## Searching crystals of the Cu3Au type for a specified density

Among 13 crystals of the Cu3Au type, one with a density of 17.1 g/cm³ to within 0.6 g/cm³ is sought. Candidates are calculated one after another, using LDA in GPAW. The following table lists the mean atomic mass, already known, for each candidate.

<table>
<tr><th>candidate</th><th>mean atomic mass (u)</th></tr>
<tr><td>AgPt3</td><td>173.28</td></tr>
<tr><td>Fe3Si</td><td>48.91</td></tr>
<tr><td>Al3Co</td><td>34.97</td></tr>
<tr><td>ZrIr3</td><td>166.97</td></tr>
<tr><td>Zn3Sn</td><td>78.71</td></tr>
<tr><td>TaCo3</td><td>89.44</td></tr>
<tr><td>LuPt3</td><td>190.05</td></tr>
<tr><td>TiAl3</td><td>32.20</td></tr>
<tr><td>TaRh3</td><td>122.42</td></tr>
<tr><td>ScPt3</td><td>157.55</td></tr>
<tr><td>TaIr3</td><td>189.40</td></tr>
<tr><td>RuW3</td><td>163.15</td></tr>
<tr><td>YPb3</td><td>177.63</td></tr>
</table>

Earlier results show that for crystals of the Cu3Au type the density is mostly higher when the mean atomic mass is higher. The choice of candidates follows this trend. For the first candidate, Zn3Sn, the density comes out as 7.9 g/cm³. This is below the target, so a crystal with a higher mean atomic mass is taken next: ZrIr3, with a mean atomic mass of 166.97 u. It gives 18.7 g/cm³. From the last two results, a linear estimate locates the target at a mean atomic mass of about 153.89 u. ScPt3, at 157.55 u, is the closest candidate left and gives 17.4 g/cm³. The result agrees with the target of 17.1 g/cm³ within the tolerance, and this crystal is therefore the one that was sought.